## Identification of a crystal with a given effective electron mass among crystals of space group P2_1/m

Calculations with PBE in the unnamed code are used to find, among 9 crystals of space group P2_1/m, one with an effective electron mass of 0.196 mₑ within 0.010 mₑ. Each calculation treats a single candidate.

Values of the band gap are available for every candidate from prior calculations. They are given in the table.

| candidate | band gap (eV) |
|---|---|
| BeAlGaO4 | 3.363 |
| Sb2Te2S | 0.398 |
| NaBiO2 | 1.456 |
| BeAl2O4 | 4.355 |
| Sb2Te2Se | 0.297 |
| TaNbO5 | 2.279 |
| NaLiSb2Se4 | 0.325 |
| Ba2Cd2BiAsF2 | 0.400 |
| SiGeSnN4 | 1.566 |

Within crystals of space group P2_1/m, those with a larger band gap have in earlier results mostly shown a larger effective electron mass. The next candidate is chosen with this in mind.

The first calculation, for NaLiSb2Se4, yields an effective electron mass of 0.077 mₑ. This is too low, so a crystal with a larger band gap is taken next: NaBiO2, with a band gap of 1.456 eV. It gives 0.446 mₑ. Joining the two most recent results by a straight line indicates a band gap of about 0.690 eV. Among those left, Ba2Cd2BiAsF2 (0.400 eV) lies nearest and gives 0.223 mₑ. Since the value is too high, the search moves to a smaller band gap and takes Sb2Te2S (0.398 eV), which yields 0.174 mₑ. For the target of 0.196 mₑ, the required band gap lies between 0.398 eV and 0.400 eV, as follows from the results collected and the rule applied in the search. No untried candidate has a band gap within these bounds, so the search closes with no match. The closest result was that of Sb2Te2S, 0.174 mₑ.